Which of the 13 crystals that contain chromium has a density of 11.86 g/cm³? A result within 0.30 g/cm³ is accepted, and the density is obtained for each candidate separately from revTPSS calculations in VASP 6.6.1. Below, each candidate is listed together with its known mean atomic mass.

| candidate | mean atomic mass (u) |
|---|---|
| CrS (NiAs type) | 42.03 |
| NaCrO2 (C2/m) | 26.75 |
| TaCrN2 (P4/mmm) | 65.24 |
| Cr2FeO4 (spinel) | 31.98 |
| Cr2AlC (P6_3/mmc) | 35.75 |
| CrWO6 (P4mm) | 41.48 |
| Cr3Pt (Pm-3n) | 87.77 |
| CrB4 (Pnnm) | 19.05 |
| CrSb (NiAs type) | 86.88 |
| Cr3GaB4 (Pmmm) | 33.62 |
| CrB (I4_1/amd) | 31.40 |
| Cr3Pt (P6_3/mmc) | 87.77 |
| TiNbCrN3 (P3m1) | 39.13 |

For crystals that contain chromium, earlier results indicate that the density is mostly higher where the mean atomic mass is higher. This trend is used in choosing the next candidate. A first calculation is made for CrB, giving 6.40 g/cm³. As the result is too low, CrSb is taken next, its mean atomic mass of 86.88 u being higher. The calculation gives 7.35 g/cm³. A value below the target calls for a crystal with a higher mean atomic mass. The choice falls on Cr3Pt (Pm-3n) (87.77 u), which yields 11.90 g/cm³. The crystal sought has thus been found, after three runs.